### Determination of the share of P replaced by Si that gives Ga3InP4 (P-43m) a specified distance to the site's neighbours

The question considered here is the share of P replaced by Si at which Ga3InP4 (P-43m) attains a distance to the site's neighbours of 2.4244 Å, with a tolerance of 0.0010 Å. Calculations with PBEsol, carried out in GPAW, are used to answer it. Calculations are available only at 0, 6.25, 12.5 and 25 %.

At 25 %, the starting point, the calculation gives 2.4451 Å.

A value that is too high at the very edge of the range leaves only one direction open. Accordingly, 12.5 % is tried next, with a result of 2.4320 Å.

On a linear estimate from the last two points, the target would be met at about 5.2 %. A run at 6.25 %, the nearest setting available, gives 2.4245 Å.

This lies within the tolerance, and no further runs are required.